# Biaxial strain in the (001) plane needed for a chosen band gap in Ge3Sn5O8 (P4mm)

I look for the biaxial strain in the (001) plane that gives Ge3Sn5O8 (P4mm) a band gap of 0.33 eV, within 0.02 eV. Method: r2SCAN+rVV10, run in VASP 6.6.1. Only -0.75, 0, +0.75 and +1.5 % can be computed, so I stay with those.

I begin with -0.75 % and get 0.20 eV. Since the first run sat at an extreme setting and gave too low a value, only one direction is left to search. The next run used +0.75 %. It gave 0.38 eV.

The last two points, joined by a straight line, put the target near +0.33 %. Closest available: 0 %. It gives 0.30 eV. There is no setting to report. The target sits between the results for the adjacent settings 0 % and +0.75 %, and neither is close enough. Of the two, 0 % is closer (0.30 eV). On a straight line between them, 0.33 eV corresponds to about +0.28 %.